We want to find the biaxial strain in the (001) plane at which the mean nearest-neighbour distance of Si8Ge7C (C2) reaches 2.237 Å, within 0.001 Å. We answer this with calculations using PBEsol in GPAW 26.7.0. The runs are limited to -0.75, 0, +0.75 and +1.5 %.

We start at 0 %. The result is 2.244 Å. The value so far is too high. We know that stretching a crystal usually moves its atoms apart. So the next run used −0.75 %. It gave 2.237 Å. That is close enough to the target of 2.237 Å. The search stops here.